**Locating the biaxial strain in the (0001) plane at which SiC (wurtzite) attains a target birefringence**

At which biaxial strain in the (0001) plane does the birefringence of SiC (wurtzite) come to 0.049, within 0.004? This question is addressed by PBEsol calculations performed with VASP 6.6.1. The settings considered here are limited to -1.5, 0, +1.5 and +3 %.

Starting at 0 %, we obtain 0.070. This exceeds the target, and a single run does not indicate the direction of change, so a second run is performed at +3 %, giving 0.021.

A linear estimate from the two latest runs gives approximately +1.3 %. Running at the nearest available setting, +1.5 %, yields 0.047. Agreement with 0.049 is thus achieved within the tolerance, concluding the search after three runs.